Strain along a shortest lattice vector under uniaxial stress as a control on the minimum direct gap of MoSeS (single layer)

Our target is a minimum direct gap of 1.85 eV for MoSeS (single layer), within 0.01 eV. We vary the strain along a shortest lattice vector under uniaxial stress and calculate each setting with HSE06 in VASP 6.6.1. Before these calculations, we relax the crystal structures with PBE. We treat the settings as a discrete list: 0, +1.2, +2.4 and +3.6 %. A run at any value outside this list is not possible.

At +2.4 %, our first run yields 1.92 eV. The value lies above the target. A single run gives no direction, so we add a second run at 0 %, which gives 2.03 eV.

A straight line through the last two runs reaches the target at about +3.9 %. The nearest available setting is +3.6 %, which gives 1.85 eV. With this value inside the tolerance, the search is complete after three runs.